Which of the crystals that contain vanadium has the wanted Debye temperature

Among 10 crystals that contain vanadium, we look for a Debye temperature of 691.6 K with a tolerance of 20.0 K. The Debye temperature of each candidate is calculated with SevenNet-0 in SevenNet, one at a time. The mean atomic mass is known for all candidates and is given below.

\begin{tabular}{lrr}
\hline
candidate & structure & mean atomic mass (u) \\
\hline
Ta3V2N5 & P-6m2 & 71.48 \\
TaNbVN3 & P-6 & 61.14 \\
Ba3V2CdO9 & P-3m1 & 51.35 \\
TaNbV2O10 & P4 & 38.27 \\
Ca2VFeO6 & P4/mmm & 28.29 \\
HfVIr6 & Fm-3m & 172.84 \\
HfVMnOs & F-43m & 118.65 \\
Ti2VCN2 & P-3m1 & 31.12 \\
HfVN2 & Pmmm & 64.36 \\
V4GaTe8 & F-43m & 99.56 \\
\hline
\end{tabular}

Earlier results for crystals that contain vanadium show that those with a higher mean atomic mass mostly have a lower Debye temperature. This rule guides the choice of the next candidate.

1. We start with HfVIr6, which gives 267.9 K.
2. To raise the result, we choose a lower mean atomic mass. The candidate TaNbVN3 (61.14 u) gives 370.6 K.
3. This is too low, so the next candidate should have a lower mean atomic mass. We take Ti2VCN2, whose mean atomic mass is 31.12 u. It gives 681.0 K.

The value is within the tolerance. This crystal is therefore the one sought, and the search ends after three runs.